**Finding the biaxial strain in the (100) plane that gives CoIr2Ru3 (C2/m) the right density**

The question is which biaxial strain in the (100) plane gives CoIr2Ru3 (C2/m) a density of 15.672 g/cm³, within a tolerance of 0.020 g/cm³. Each step is a calculation with PBEsol, carried out in VASP. Because runs can only be performed at -1, -0.5, 0, +0.5 and +1 %, the question comes down to choosing among these settings.

At 0 %, the opening run comes out at 15.788 g/cm³. So far the result is too high. Physics offers a guide here: stretching a crystal usually lowers its density. Following that hint, the next run uses +0.5 % and yields 15.674 g/cm³. That is within the tolerance, so the search ends there, after two runs.